## Selection among crystals of three elements by effective hole mass

A crystal with an effective hole mass of 0.59 mₑ within 0.10 mₑ is sought among 12 crystals of three elements. The calculations, performed one candidate at a time, employ GLLB-SC in GPAW. The crystal structures were relaxed beforehand with LDA. The following table gives the minimum direct gap of the candidates, taken from previous calculations.

```
candidate	structure	minimum direct gap (eV)
MgHgS2	R3m	1.91
ScAl5N6	R3	6.41
Sr2IBr3	P-6m2	6.92
Ca4P2O	I4/mmm	3.02
SnPbO3	Amm2	4.71
Si2N2O	Cmc2_1	8.18
Si2CO6	C2	10.49
TaSbO5	Pm	4.28
ZrPtGe	half-Heusler	2.32
HfSi5N8	I-4	5.89
BaCa2Sb2	P-3m1	2.71
Ge5Te4S	Cm	0.65
```

For crystals of three elements, prior data suggest that the minimum direct gap and the effective hole mass rise together: a larger minimum direct gap mostly coincides with a larger effective hole mass. This relation is used to guide the search. The initial candidate, Si2CO6, returns an effective hole mass of 3.22 mₑ. With the result too high, TaSbO5 is selected for its smaller minimum direct gap (4.28 eV). Its calculated value is 2.33 mₑ. The result being too high, the search proceeds to MgHgS2, whose minimum direct gap of 1.91 eV is smaller. It returns 0.40 mₑ. A linear estimate from the two most recent results suggests a minimum direct gap of approximately 2.14 eV. The nearest remaining candidate is ZrPtGe, with 2.32 eV, which yields 0.37 mₑ. The result for ZrPtGe moved away from the target, contrary to the rule of thumb, indicating that the minimum direct gap is not the only factor. The search continues. With the result too low, BaCa2Sb2 is selected for its larger minimum direct gap (2.71 eV). Its calculated value is 0.56 mₑ. Its result meets the target of 0.59 mₑ, so this is the crystal that was looked for.